The search concerns MoO3 (single layer): which biaxial strain in its plane gives an electron affinity of 6.791 eV, within 0.010 eV? It is carried out with PBEsol in GPAW. Runs can be performed at the following settings only: -1.5, -0.75, 0, +0.75 and +1.5 %.

At +0.75 %, the first result is 6.560 eV.

This lies below the target. For a second point, the run at 0 % gives 6.631 eV.

A linear estimate from the last two runs puts the target near -1.69 %. The closest setting available is -1.5 %, which gives 6.793 eV.

With this, the target of 6.791 eV is matched within the tolerance. The search ends here.